Question: at which biaxial strain in the (0001) plane does the strain normal to the plane of KAlSiO4 (P6_3) reach -0.3 %, within 0.1 %? Answered with PBE calculations in SIESTA. Only the settings -2, -1, +1 and +2 % are open for runs.

At -2 % the calculation gives 0.7 %. The last result is too high, and a crystal that is stretched in a plane usually gets thinner across it. The next run therefore uses -1 % and gives 0.3 %. A straight line through the last two runs reaches the target at about +0.5 %. Nearest available setting: +1 %, giving -0.3 %. This is within the tolerance, so the search ends.

Each run from the text above is listed below in the sequence in which it was done.

| strain (%) | normal strain (%) |
|---|---|
| -2 | 0.7 |
| -1 | 0.3 |
| 1 | -0.3 |